The strain along [100] under uniaxial stress at which MgZnSi2N4 (P2_1) attains a chosen minimum direct gap

We next determine the strain along [100] under uniaxial stress that gives MgZnSi2N4 (P2_1) a minimum direct gap of 4.023 eV, within 0.007 eV, through a series of PBE+D3 calculations in CP2K. Before the calculations reported here, each structure was relaxed with PBEsol. Runs are available at -0.8, 0, +0.8 and +1.6 % and at no other settings.

The first run, at 0 %, gives 4.137 eV.

The value lies above the target. With only one point we cannot tell the direction, so we tried -0.8 % next and obtained 4.166 eV.

The last step went the wrong way, so the next run is on the other side, at +0.8 %. It gives 4.085 eV.

Following a straight line through the two most recent runs, we expect the target around +2.02 %. At +1.6 %, the nearest available setting, we obtain 4.023 eV.

This is within the tolerance of the target value, so the search ends here after four runs.